**Solution: choosing among crystals that contain gallium by mean nearest-neighbour distance**

Problem: which of 10 crystals that contain gallium has a mean nearest-neighbour distance of 2.198 Å, to within 0.010 Å? We calculate the mean nearest-neighbour distance with r2SCAN+D3(BJ) in GPAW, one candidate at a time.

The mean atomic mass is already known for every candidate and is listed below.

| candidate | mean atomic mass (u) |
|---|---|
| Al5Ga3Te3Se3S2 (Pm) | 64 |
| Ga2TeS2 (I4_1md) | 66 |
| Ga5In3Te3Se5 (P3m1) | 92 |
| GaInBP3 (P3m1) | 48 |
| AlGaIn2Te4 (P3m1) | 105 |
| GaInSbP (P3m1) | 84 |
| GaInSeS (R3m) | 74 |
| AlGaTe2 (P3m1) | 88 |
| GaB2As2P (P3m1) | 45 |
| GaInS2 (P-6m2) | 62 |

Previous results for crystals that contain gallium indicate that the mean nearest-neighbour distance is mostly larger when the mean atomic mass is higher. That helps us choose among the candidates.

Our first candidate, AlGaIn2Te4, gives 2.689 Å. The value exceeds the target, so GaInBP3, with a lower mean atomic mass of 48 u, comes next and gives 2.202 Å. This is the crystal that meets the target of 2.198 Å, so the search is complete.